**Which of the crystals of space group R3m that contain nitrogen has the wanted minimum direct gap**

We look for a crystal among 12 crystals of space group R3m that contain nitrogen whose minimum direct gap is 1.689 eV, to within 0.200 eV. Candidates are calculated one by one with PBE0@PBE in GPAW. Before these calculations, all structures had been relaxed with PBEsol.

For all candidates the mean atomic mass is already known. It is listed here.

| candidate | mean atomic mass (u) |
|---|---|
| Ge2SiN4 | 32.8 |
| NaCNO | 16.3 |
| AlBAsN | 31.7 |
| YGaN2 | 46.7 |
| AlBN2 | 16.5 |
| Hf2SiN4 | 63.0 |
| CaSbCN | 47.0 |
| ZnSiN2 | 30.4 |
| InAlN2 | 42.5 |
| GaInN2 | 53.1 |
| MgGeN2 | 31.2 |
| AlBPN | 20.7 |

Earlier results for crystals of space group R3m that contain nitrogen show that those with a higher mean atomic mass mostly have a smaller minimum direct gap. This guides the choice of the next candidate. The search begins with Ge2SiN4, and the result is 3.890 eV. The result lies above the target, so the search moves to a higher mean atomic mass. GaInN2, at 53.1 u, gives 1.773 eV. This crystal is the one the search was for. It took two runs to find it.